The aim was to find the pressure at which the mean nearest-neighbour distance of ZrO2 (P2_1/c) reached 2.0834 Å, within 0.0010 Å. This was done with rigid-ion Morse calculations in LAMMPS. Only the settings 0, 4, 8, 12 and 16 GPa were available for the runs.

A first run was made at 0 GPa and gave 2.1099 Å.

Because pressure usually brings the atoms closer together, and the value obtained so far was too high, the appropriate next setting was 8 GPa. It gave 2.0949 Å.

Drawing a straight line through the last two results placed the target near 14.1 GPa. The closest setting available was 16 GPa, and it gave 2.0797 Å.

With the target between the results at 8 GPa and 16 GPa, the next run was placed at 12 GPa and gave 2.0870 Å.

The target of 2.0834 Å lay between the results for 12 GPa and 16 GPa, which were neighbouring settings, but neither result was within the tolerance. The closer of the two was 12 GPa, with 2.0870 Å. A straight line between the two results reached the target at about 14.0 GPa.